**Adjusting pressure to reach a target mean nearest-neighbour distance in Ta3NbO10 (Pm)**

For Ta3NbO10 (Pm), the pressure is varied until the mean nearest-neighbour distance comes to 1.890 Å within 0.002 Å, with each run calculated by SevenNet-l3i5+D3(BJ) in SevenNet 0.13.0. For now, the runs are limited to the settings 0, 5, 10, 15 and 20 GPa.

A first run at 0 GPa comes out at 1.907 Å.

At present the value is too high. Physics tells us that pressure usually brings the atoms closer together, so 5 GPa comes next. Its result is 1.903 Å.

A straight line through the last two runs reaches the target at about 21.3 GPa. The nearest available setting is 20 GPa, which gives 1.872 Å.

Using a straight line through the two latest results gives about 11.3 GPa, and the run at 10 GPa, the nearest setting, gives 1.894 Å.

The results at 10 GPa and 20 GPa lie on either side of the target. A run at 15 GPa, between them, gives 1.884 Å.

No available setting gives a result within the tolerance. The target 1.890 Å falls between the results for 10 GPa and 15 GPa, two neighbours, and 10 GPa comes closest at 1.894 Å. Interpolating in a straight line gives about 12.0 GPa.

Listed here, in the order they were made, are all the runs covered in this report.

```json
[
  {"pressure (GPa)": 0, "mean nearest-neighbour distance (Å)": 1.907},
  {"pressure (GPa)": 5, "mean nearest-neighbour distance (Å)": 1.903},
  {"pressure (GPa)": 20, "mean nearest-neighbour distance (Å)": 1.872},
  {"pressure (GPa)": 10, "mean nearest-neighbour distance (Å)": 1.894},
  {"pressure (GPa)": 15, "mean nearest-neighbour distance (Å)": 1.884}
]
```